## Ir (hcp): solving for the biaxial strain in the (11-20) plane at a wanted minimum optical phonon frequency

Question: at what biaxial strain in the (11-20) plane does the minimum optical phonon frequency of Ir (hcp) reach 120.0 cm⁻¹, within 1.0 cm⁻¹? I answered this with PBEsol calculations in VASP. Only 0, +1.2, +2.4 and +3.6 % can be run, and nothing in between.

At 0 % the result is 127.4 cm⁻¹.

Too high at the extreme setting means the remaining settings are all on one side. The next run uses +1.2 % and returns 119.9 cm⁻¹.

The target was 120.0 cm⁻¹, and this result is within the tolerance, which ends the search.